Which of 11 crystals that contain lutetium has a minimum direct gap of 4.886 eV, within 0.090 eV? We calculate the minimum direct gap with optB88-vdW in VASP, one candidate after another. Before these calculations, the crystal structures are relaxed with PBEsol.

We start from the known mean atomic mass of the candidates, listed below.

| candidate | structure | mean atomic mass (u) |
|---|---|---|
| LuAl2GaO6 | C2/m | 39.47 |
| Lu2C2O7 | C2/m | 44.18 |
| LuScSi2O7 | C2 | 35.28 |
| BaLuIO2 | Cmcm | 94.24 |
| LuYAl2O6 | P4/mmm | 41.38 |
| Lu2NbVO8 | I-4 | 51.81 |
| LaLuO3 | P3m1 | 72.38 |
| Lu2Si2O7 | C2/m | 47.10 |
| LuAgS2 | I4_1/amd | 86.74 |
| Lu2Pb2O7 | C2/m | 79.67 |
| Lu2Sn2O7 | C2/m | 63.58 |

Earlier results establish a rule that holds for crystals that contain lutetium: as the mean atomic mass rises, the minimum direct gap mostly falls. This rule steers the search. The search starts at BaLuIO2, whose minimum direct gap is 2.920 eV. This is too low, so we turn to a crystal with a lower mean atomic mass: Lu2NbVO8, with 51.81 u, which gives 2.722 eV. The rule of thumb fails for Lu2NbVO8, whose result moves away from the target. Other factors besides the mean atomic mass play a part. We continue with LuScSi2O7, whose mean atomic mass is lower at 35.28 u, because the last result is too low. This yields 4.884 eV. The value lies within the tolerance, so this is the crystal in question and no further candidates need checking.